The question is which pressure brings the mean nearest-neighbour distance of Al (fcc) to 2.7740 Å, within 0.0040 Å. Calculations with MEAM in LAMMPS 22 Jul 2025 answer it. Runs are possible only at 0, 3, 6 and 9 GPa.

The first run, at 0 GPa, gives 2.8600 Å. The value so far is too high. It is known that pressure usually brings the atoms closer together. This points to 3 GPa. The run there gave 2.8268 Å. The linear estimate from the last two runs is about 7.8 GPa. The closest setting on offer is 9 GPa. The result is 2.7736 Å. This matches the target within the tolerance. The search ends here.